This section determines the biaxial strain in the (111) plane at which the volume per atom of Cr4InAgSe8 (F-43m) reaches 21.33 Å³, within 0.03 Å³, using PBEsol calculations in the unnamed plane-wave code. Calculations are available only at the settings -2.25, -1.5, -0.75 and 0 %.

Starting at 0 %, the calculation returns 21.51 Å³. Physical reasoning fixes the next step. The present value is too high, and stretching a crystal usually gives it more volume, so the search continues with −1.5 %, giving 21.16 Å³. Following a straight line through the two latest results leads to about −0.77 %. The nearest setting, −0.75 %, produces 21.34 Å³. With the result inside the tolerance, the search is complete after three runs.